**Crystals of two elements and the search for a wanted bulk modulus**

We look among 11 crystals of two elements for one whose bulk modulus equals 84.8 GPa to within 5.0 GPa. Each candidate in turn receives a PET-MAD-S 1.6 calculation in UPET 0.3.1. The following table gives, for every candidate, the volume per atom known from earlier calculations.

\begin{tabular}{lr}
\hline
candidate & volume per atom (Å³) \\
\hline
NbMo5 (P2/m) & 16.098 \\
TiV (Pmmn) & 15.110 \\
Pt3Ru7 (Amm2) & 14.015 \\
ZnTe (rock salt) & 23.546 \\
Nb2F (Fmmm) & 15.926 \\
CdO (P4\_2/mnm) & 16.925 \\
Na2Ga3 (I4/mmm) & 23.017 \\
ReGe2 (C2/m) & 16.207 \\
LaB6 (Pm-3m) & 10.376 \\
AlP (wurtzite) & 20.595 \\
HfB2 (P6/mmm) & 9.775 \\
\hline
\end{tabular}

The choice of the next candidate follows a trend seen in earlier results for crystals of two elements: a larger volume per atom mostly comes with a lower bulk modulus.

For TiV, our first candidate, the calculation yields 115.2 GPa. This result is too high, so we turn to a crystal with a larger volume per atom: CdO, whose volume per atom is 16.925 Å³. It gives 95.6 GPa. Too high a value calls for a larger volume per atom. With 20.595 Å³, AlP fits, and its calculation yields 81.7 GPa. The result meets the target of 84.8 GPa, so this crystal is the one sought.